Among 11 gallium-doped crystals, we look for one with a substitution energy of 2.2 eV ± 0.1 eV. Candidates are calculated one by one with PBEsol in the unnamed plane-wave code.

Earlier calculations give the change in volume per atom of each candidate:

| candidate | crystal structure | defect | change in volume (%) |
|---|---|---|---|
| AlAgO2 | R-3m | Ga-doped, cell of 28 atoms | 1.24 |
| Si2GeO6 | C2 | Ga-doped, cell of 36 atoms | 1.43 |
| AuSn2 | Pbca | Ga-doped, cell of 24 atoms | −1.33 |
| CaSb2 | Cmcm | Ga-doped, cell of 24 atoms | −0.23 |
| Rh2Sn | Pnma | Ga-doped, cell of 24 atoms | −1.52 |
| PbO2 | Pbcn | Ga-doped, cell of 24 atoms | −2.81 |
| ZnCdTeSe | Cm | Ga-doped, cell of 24 atoms | 1.60 |
| Mg2TiGeO6 | R3 | Ga-doped, cell of 40 atoms | 0.64 |
| AlSi2O6 | C222 | Ga-doped, cell of 36 atoms | 0.64 |
| SiGe3 | Pmn2_1 | Ga-doped, cell of 32 atoms | 0.38 |
| MgCd3Te4 | R3m | Ga-doped, cell of 32 atoms | 0.04 |

The choice follows a trend from earlier results for gallium-doped crystals: where the change in volume per atom is larger, the substitution energy is mostly higher as well.

The first candidate is Ga-doped PbO2, with a substitution energy of −0.5 eV.

The result lies below the target. A crystal with a larger change in volume per atom comes next, Ga-doped MgCd3Te4 (0.04 %), and gives 0.9 eV.

Since the value falls short of the target, we pick Ga-doped Si2GeO6, with a larger change in volume per atom of 1.43 %. Its result is 2.1 eV.

This crystal is the match, and the search concludes.